Finding the biaxial strain in the (100) plane that gives SiSn3O8 (Cmmm) a chosen effective hole mass

The task here is to find the biaxial strain in the (100) plane that brings the effective hole mass of SiSn3O8 (Cmmm) to 1.664 mₑ, with a tolerance of 0.004 mₑ. The answer comes from calculations with PBE using VASP. Calculations are available only at the following settings: 0, +1, +2 and +3 %.

At 0 %, the first calculation gives 1.585 mₑ. Since the first run already sat at one end of the range of settings and its value was too low, the remaining candidates all lie on one side of it. Of these, +2 % comes next, and it gives 1.650 mₑ. We are closer now, though not yet there, so we go on in the same direction to +3 %. This gives 1.672 mₑ. The target of 1.664 mₑ lies between the results for +2 % and +3 %, which are neighbouring settings, but neither result is within the tolerance. The closer of the two is +3 %, at 1.672 mₑ. A straight line between the two results reaches the target at about +2.6 %.

The table below lists all of these runs in the order in which they were made.

| strain (%) | hole mass (mₑ) |
|---|---|
| 0 | 1.585 |
| 2 | 1.650 |
| 3 | 1.672 |